# Finding a target transverse speed of sound among crystals that contain phosphorus

The question here was which of the 14 crystals that contain phosphorus reaches a transverse speed of sound of 3.486 km/s to within 0.080 km/s. I used PET-OMat-S in UPET and calculated the candidates one after the other.

From earlier calculations, I already knew the volume per atom of each candidate. These values are listed here:

| candidate | structure | volume per atom (Å³) |
|---|---|---|
| Al4SbAsP2 | I-4 | 23.56 |
| In3AsP2 | I-4m2 | 27.48 |
| Sc2AlBP4 | Cm | 19.29 |
| TaNb2AsP2 | Cm | 16.63 |
| Ga4In2As3P3 | P1 | 24.07 |
| MnFe2Co3P3 | Amm2 | 11.03 |
| Ba4Zn2Bi2AsP | Cm | 34.70 |
| Al3GaIn4As4P4 | P1 | 24.86 |
| Al2Ga2AsP3 | Fmm2 | 21.52 |
| AlGa4P5 | I-4 | 20.87 |
| Li2InPTe | P4/mmm | 21.95 |
| Cr2W2PN3 | P3m1 | 10.26 |
| TaNbMoP3 | Amm2 | 15.53 |
| AlSb2P3 | P-3m1 | 20.32 |

For crystals that contain phosphorus, earlier results suggest that the transverse speed of sound is mostly lower when the volume per atom is larger. I used this rule to pick candidates.

I began the search with Sc2AlBP4 and obtained 3.270 km/s. The value was too low. I therefore picked TaNb2AsP2, with a smaller volume per atom of 16.63 Å³, and got 3.496 km/s. This crystal matches the target of 3.486 km/s within the tolerance, which ended my search.